We now ask at which pressure the lattice parameter a of Li (bcc) reaches 3.326 Å, to within 0.010 Å, and we answer this with calculations using PBEsol in Quantum ESPRESSO 7.5. The calculations, however, can be carried out only at 0, 1, 2 and 3 GPa, so any answer has to come from among these settings.

Our first run is made at 3 GPa and returns 3.249 Å. To correct a value that is too low, we use the fact that pressure usually shortens the lattice parameters. It points to 1 GPa as the next setting, for which we find 3.360 Å. If we draw a straight line through the last two results, it meets the target at roughly 1.6 GPa. We therefore run at 2 GPa, the closest setting available, and obtain 3.300 Å. The neighbouring settings 1 GPa and 2 GPa give results on either side of the target of 3.326 Å, yet neither falls within the tolerance. The closer of the two is 2 GPa, with 3.300 Å, and a straight line between the two results would reach the target at about 1.6 GPa.